Question: at which strain along [001] under uniaxial stress does the volume per atom of WMo3N4 (C2/m) reach 9.74 Å³, within 0.01 Å³? The answer is obtained from PBEsol calculations in VASP. Calculations are available only at -2, -1, 0, +1 and +2 %.

An initial calculation at 0 % gives 9.84 Å³.

It is known that stretching a crystal usually gives it more volume. As the value so far is too high, the search continued with -2 %. The result was 9.74 Å³. This satisfies the tolerance for the target value 9.74 Å³, and the search ends after two runs.